# Searching over the share of Al replaced by Ga for a wanted band gap of Al2O3 (R-3c)

For Al2O3 (R-3c), we want to find the share of Al replaced by Ga at which the band gap comes to 6.18 eV, within 0.20 eV. We answer this with calculations using G0W0@PBEsol in VASP 6.6.1. The atomic positions and cell shapes come from an earlier relaxation with r2SCAN. The settings available to us are limited to 0, 25, 50, 75 and 100 %, so the search has to stay within these values.

Our first calculation is at 75 %, and the result is 5.44 eV.

We are too low so far. A single run does not show which way to go, so a second run at 25 % is needed. It gives 7.47 eV.

If we draw a straight line through the last two results, it meets the target at roughly 57 %. We take the closest available setting, 50 %, and get 6.24 eV.

Because this is within the tolerance, the search is finished after three runs.